The question here is which of 10 crystals of three elements has a shear modulus of 32.6 GPa, within 4.0 GPa. We calculate the shear modulus for one candidate at a time, using PET-MAD-S 1.6+D3(BJ) in UPET. The table below gives the mean nearest-neighbour distance for each candidate, taken from earlier calculations.

```
candidate,structure,mean nearest-neighbour distance (Å)
YSc2N3,Immm,2.253
SiSnC2,P3m1,1.975
TaNbSb2,Imm2,2.781
Hg3SeS2,R3,2.570
MgGeO3,R-3,1.890
Al4GaP5,Imm2,2.357
Zn3HgS4,P3m1,2.346
Li3BiTe3,R3c,2.752
Pt3SnS8,P-3m1,2.404
AlGa2N3,P3m1,1.912
```

In crystals of three elements, as earlier results show, the shear modulus mostly decreases as the mean nearest-neighbour distance becomes larger. This served as our guide in the search. We start with SiSnC2, which gives 120.0 GPa. Too high, so we move to a larger mean nearest-neighbour distance. The candidate Pt3SnS8 has 2.404 Å and gives 32.3 GPa. That is within tolerance: Pt3SnS8 gives 32.3 GPa, against a target of 32.6 GPa.